Which biaxial strain in the (11-20) plane brings the density of In7As6P (R3) to 5.022 g/cm³, within 0.020 g/cm³? PET-OMat-S calculations in UPET give the answer. We can run at -1.5, 0, +1.5 and +3 % only.

The search starts at 0 %, which gives 5.220 g/cm³.

The value so far is too high. Since stretching a crystal usually lowers its density, the next run uses +3 %, which gives 5.014 g/cm³.

This is within tolerance of the target, so the search ends.